At which pressure does the mean nearest-neighbour distance of Al (fcc) come to 2.74 Å? The tolerance is 0.01 Å. Runs are done with PET-OMAD-S in UPET 0.3.1. The available settings are 0, 2.5, 5 and 10 GPa. No others can be run.

First setting 0 GPa. The value comes out as 2.84 Å.

The value so far is too high. It is known that pressure usually brings the atoms closer together. So the next setting is 2.5 GPa. It gives 2.81 Å.

Drawing a straight line through the two latest runs points to about 8.3 GPa. So the next run is at 10 GPa, which gives 2.75 Å.

This is within the tolerance. The search ends here.